Finding a crystal with a set band gap among crystals that contain chlorine

Among 10 crystals that contain chlorine, we looked for a band gap of 7.30 eV to within 0.20 eV, calculating one candidate at a time with HSE06@PBE in GPAW 26.7.0. The structures used here had been relaxed beforehand with PBE+D3(BJ).

The mean atomic mass was already known for every candidate and is listed below.

```
candidate          mean atomic mass (u)
SbAsI3Cl3 (P3)                    85.47
LiAgAu2Cl8 (P-1)                  66.03
Cd2Bi2BrClO4 (Pm)                 82.21
CaCl2 (CdI2 type)                 36.99
In2BrClO2 (Pmm2)                  62.83
Bi2BrClO2 (Imma)                  94.22
Be2BrCl3 (Cm)                     34.05
BeCl2 (Ibam)                      26.64
ZrHfBr7Cl (P1)                    86.45
BeBrCl (Ima2)                     41.46
```

Earlier results had shown that, for crystals that contain chlorine, the mean atomic mass and band gap mostly move in opposite directions, a higher mean atomic mass going with a smaller band gap. This informed the choice.

1. For SbAsI3Cl3, the first candidate, the result was 3.25 eV.
2. This was too low, so a crystal with a lower mean atomic mass came next: CaCl2, whose mean atomic mass is 36.99 u. It gave 6.89 eV.
3. From a linear estimate through the last two results, the target lay near a mean atomic mass of 31.53 u. Of the candidates left, Be2BrCl3 came closest with 34.05 u. It gave 7.36 eV.

The result was within the tolerance, and the search ended with this crystal.